The strain along [11-20] under uniaxial stress that gives Si5Ge (P3m1) a chosen uniaxial stress

Task: find the strain along [11-20] under uniaxial stress at which the uniaxial stress of Si5Ge (P3m1) reaches 1.94 GPa, within 0.40 GPa. Calculations with r2SCAN in VASP answer this. The available settings are -2.4, -1.2, +1.2 and +2.4 %, and nothing in between can be run.

Run one: +2.4 %, giving 4.08 GPa. The value so far is too high. Since more stretching needs more tensile stress, the next setting is −1.2 %. It gives −2.20 GPa. The last two results, joined by a straight line, point to about +1.2 %. At +1.2 %, the closest setting, the value is 2.10 GPa. Close enough to 1.94 GPa. The search stops after three runs.